The aim was an electron affinity of 0.788 eV for C (diamond), to within 0.010 eV, by adjusting the thickness of a hydrogen-capped film with (111) faces. The calculations used PBEsol in GPAW. The available settings are limited to 4.1, 6.2, 8.2 and 10.3 Å, so the answer has to be taken from among these.

At 4.1 Å, the calculation gives 1.044 eV. An extreme setting was used first, and the value it produced is too high. The remaining options are all on one side, so the next run is at 6.2 Å, with the result 0.913 eV. Still short of the target, though moving the right way. A run further along, at 10.3 Å, gave 0.785 eV. With the result inside the tolerance, the search stops at this point.